The question is at which biaxial strain in its plane the band gap of HfS2 (single layer) reaches 1.52 eV, within 0.01 eV. Calculations with PBE in CP2K 2026.2 answer it. We can run calculations at the following settings only: 0, +0.75, +1.5 and +2.25 %.

The first run is at 0 %. It gives 1.34 eV. The first run was made at a setting at one end of the range, and its value was too low, so only settings on one side remain. The next run therefore uses +1.5 %, which gives 1.52 eV. That meets the target of 1.52 eV. No further runs are needed.